To see at which thickness of a hydrogen-capped film with (0001) faces Si (P6_3/mmc) attains an ionisation energy of 4.958 eV, within 0.010 eV, we run a sequence of calculations with HSE06@PBE in GPAW. The geometry of each crystal comes from an earlier relaxation with PBE. We should keep in mind that runs can only be made at the following settings: 6.4, 9.5, 12.7 and 15.9 Å.

A first run at 6.4 Å yields 5.116 eV.

With the first run at one end of the range and its value too high, there is only one direction left to search. 9.5 Å comes next and yields 4.956 eV.

That meets the tolerance, and we can stop after two runs.